Searching point defects in crystals that contain lead for a wanted defect formation energy

We have 10 point defects in crystals that contain lead. We want one with a defect formation energy of 1.52 eV, give or take 0.20 eV. Each candidate is calculated separately with PBEsol in CP2K.

From earlier calculations, we already know the outward shift of the neighbours of each candidate. Here they are.

| candidate | crystal structure | defect | mean outward shift of neighbours (Å) |
|---|---|---|---|
| PbClF | P4/nmm | Pb vacancy, cell of 23 atoms | 0.25 |
| Au2Pb | cubic Laves | Au vacancy, cell of 23 atoms | −0.03 |
| SnPb5Se2S4 | Cmmm | S-on-Pb antisite (site 3 of 3), cell of 24 atoms | 0.07 |
| PbSe | I4/mmm | Se vacancy, +1% biaxial strain in the (001) plane, cell of 31 atoms | −0.06 |
| Pb4Se3S | Pmmm | S-on-Se antisite (site 1 of 2), cell of 32 atoms | −0.05 |
| Ge3PbTe4 | Cm | Pb-on-Te antisite (site 2 of 3), cell of 24 atoms | −0.04 |
| SnPbO3 | cubic perovskite | Sn vacancy, cell of 39 atoms | 0.05 |
| SnPb3S4 | P4/mmm | S vacancy (next to 5 Pb and 1 Sn), cell of 31 atoms | −0.07 |
| Ge2PbC3 | P3m1 | Ge vacancy (site 2 of 2), cell of 23 atoms | 0.09 |
| PbTe | rock salt | Te vacancy, cell of 31 atoms | −0.10 |

Here is a rule of thumb for point defects in crystals that contain lead. When the outward shift of the neighbours is larger, the defect formation energy is mostly higher, too. Earlier results support this, and we use it to choose.

1. We start with the Sn vacancy in SnPbO3. The result is 8.90 eV.
2. Too high. We move to the Te vacancy in PbTe, whose outward shift of the neighbours is smaller at −0.10 Å. That gives 1.44 eV.

That is close enough to the target. This crystal is the one, and it took two runs to find.